We search among 9 crystals that contain silver for one whose minimum direct gap equals 2.1 eV to within 0.1 eV. Each candidate is calculated in turn, using PBEsol in GPAW 26.7.0. Before these calculations, the crystal structures had been relaxed with a different method, namely PBE. For each candidate, the mean atomic mass is known in advance, as shown in the following table.

```
candidate	structure	mean atomic mass (u)
Sr2GaAgO4	P4/mmm	52
BaAg2S2	P-3m1	83
CsAg3O2	P-3m1	81
Ag5PS4Cl2	Amm2	64
LiAg3Cl4	C2/m	59
CuAgBr2	P3m1	83
LaTi2AgO6	P4/mmm	44
YAgO2	P6_3/mmc	57
AgIO4	I-42m	50
```

In earlier results for crystals that contain silver, a higher mean atomic mass has mostly been accompanied by a smaller minimum direct gap. We use this trend to decide which of the candidates to examine.

For the first candidate, CuAgBr2, the minimum direct gap is found to be 0.3 eV. Because the last value is too low, the next candidate should have a lower mean atomic mass. LaTi2AgO6, at 44 u, is chosen and yields 2.1 eV. Because this result meets the target of 2.1 eV within the tolerance, this crystal is the one the search was after.